Selecting among crystals of three elements by formation energy

This section records a search among 10 crystals of three elements for one with a formation energy of −0.91 eV/atom, with a tolerance of 0.10 eV/atom. Candidates are calculated one after another with PBE using VASP. Previous calculations give the mean nearest-neighbour distance for each of the candidates. These values are set out in the table that follows.

| candidate | structure | mean nearest-neighbour distance (Å) |
|---|---|---|
| ZrCoAs | half-Heusler | 2.528 |
| Cu3Rh3Sn2 | R-3m | 2.637 |
| CdCuAg | Cmcm | 2.709 |
| Zr3Hf2C5 | R-3m | 2.339 |
| TiTa3P4 | Pm-3m | 2.524 |
| GdAlO3 | C2/m | 1.988 |
| Zn2AuSn2 | Ccc2 | 2.742 |
| Li4AsH | I4_1/a | 1.984 |
| HfTiO4 | I4_1/a | 1.905 |
| Cd3TeSe2 | Cmc2_1 | 2.714 |

Among crystals of three elements, a larger mean nearest-neighbour distance has mostly gone with a higher formation energy in earlier results, and the choice of candidates is guided by this.

The first candidate is HfTiO4, with a formation energy of −3.29 eV/atom. Too low, so the search moves to a larger mean nearest-neighbour distance. ZrCoAs, at 2.528 Å, yields −0.88 eV/atom. The search therefore ends here, after two runs, with this crystal as the answer.